# Determination of the strain along [0001] under uniaxial stress at which NbPt6Mo (P-6m2) attains a specified density

This record addresses the following question: at which strain along [0001] under uniaxial stress does the density of NbPt6Mo (P-6m2) reach 18.03 g/cm³, within 0.02 g/cm³? The answer is determined by calculations with rev-vdW-DF2 in CP2K 2026.2. Results exist for the settings -2, -1, 0, +1 and +2 % only. Intermediate settings were not computed.

At 0 %, the initial calculation yields 18.13 g/cm³.

As stretching a crystal usually lowers its density, and the value obtained so far was too high, the search continued with +2 %. The result was 17.96 g/cm³.

A straight line through the last two runs reaches the target at about +1.2 %. The nearest available setting is +1 %, which gives 18.04 g/cm³.

The search therefore ends, having required three runs in total.